We seek the biaxial strain in the (0001) plane that brings the band gap of Sn3Se5S (R3) to 0.52 eV, within 0.01 eV, using PBE+D3(BJ) calculations in VASP 6.6.1. Restriction: the setting is limited to -1.5, -0.75, 0, +0.75 and +1.5 %.

Starting at 0 %: 0.45 eV. The result falls short of the target. To find the direction, a second run is made at +0.75 %, giving 0.40 eV. By a straight line through the last two points, the target lies at about -1.05 %. Next run at -0.75 %, the nearest possible setting, gives 0.52 eV. 0.52 eV at -0.75 % is within the tolerance. Search finished after three runs.